Selection among crystals of space group Cm that contain arsenic by band gap

The task is to find, among 13 crystals of space group Cm that contain arsenic, one with a band gap of 0.5 eV ± 0.1 eV. The candidates are calculated one after another with PBE+D3(BJ) in VASP 6.6.1. The structures used here come from an earlier relaxation with PBE.

The following table gives the known mean atomic mass of every candidate.

```
candidate      mean atomic mass (u)
AlGaIn4Sb3As3                  95.5
Ga2In4Sb3As3                   99.1
Ga2In3As2P3                    72.7
Al2Ga2InAs5                    68.3
AlGa2InSb2As2                  84.3
Al4InAs2P3                     46.6
Al5Sb2As2P                     55.9
AlGa2In2As2P3                  63.9
AlGa7As8                       69.7
Ca4LiGaAs4                     53.7
Al2In4Sb3As3                   91.9
Al2Ga2InAs2P3                  55.1
Al3Ga2As2P3                    46.3
```

For crystals of space group Cm that contain arsenic, earlier results suggest that a higher mean atomic mass usually comes with a smaller band gap, so the choice follows that trend. We start with Al4InAs2P3, which gives 1.3 eV. A candidate with a higher mean atomic mass should bring the value down. The next one is Ga2In3As2P3, whose mean atomic mass is 72.7 u, and it gives 0.2 eV. A linear estimate places the target near a mean atomic mass of 65.6 u. The next candidate is AlGa2In2As2P3 (63.9 u), the closest of those remaining, with a result of 0.7 eV. From a linear estimate, the target corresponds to a mean atomic mass of roughly 67.4 u. We therefore calculate Al2Ga2InAs5, whose mean atomic mass of 68.3 u is nearest to this, and obtain 0.5 eV. This crystal is the one sought, and the search ends.